This search determines the pressure that gives SiGeO4 (P2_12_12) a volume per atom of 8.75 Å³ within 0.01 Å³. Each run is a PBE calculation in GPAW. The available settings are limited to 0, 2, 4 and 8 GPa.

The first run, at 2 GPa, gives 8.68 Å³.

The last result is too low. Given that pressure lowers the volume per atom, the search moves to 0 GPa. This setting yields 8.75 Å³. This meets the target within the tolerance. The search ends after two runs.